Here the aim is to adjust the biaxial strain in the (0001) plane until the strain normal to the plane of Na2LiCuSe2 (P-6m2) comes within 0.1 % of -1.1 %. Each run is a calculation with PBEsol in VASP 6.6.1. The calculations can be carried out only at the following settings: -1, -0.5, +0.5 and +1 %.

At -1 %, the calculated value is 1.0 %. The current value is too high. From physics we expect the following: a crystal that is stretched in a plane usually gets thinner across it. Following this, we continue with +0.5 % and obtain -0.5 %. Assuming a straight line through the two most recent points, we expect the target at about +1.10 %. The run at +1 %, the nearest available setting, gives -1.1 %. This lies within the tolerance, and we stop the search at this point.